## Biaxial strain in the (010) plane as a handle on the density of ZrHfCo4Si4 (C2/m)

Let's find, for ZrHfCo4Si4 (C2/m), the biaxial strain in the (010) plane at which the density is 7.671 g/cm³, allowing 0.010 g/cm³ either way. The calculations are done with PBEsol in the unnamed plane-wave code. The runs available to us cover -1, 0, +1 and +2 %, and nothing in between.

Our first run is at 0 %, and it returns 7.856 g/cm³.

With the value too high, and given that stretching a crystal usually lowers its density, the next setting to try is +1 %. It gives 7.764 g/cm³.

A linear estimate from the last two runs points to about +2.0 %. Taking the nearest available setting, +2 %, we get 7.675 g/cm³.

That is within the tolerance, so we stop.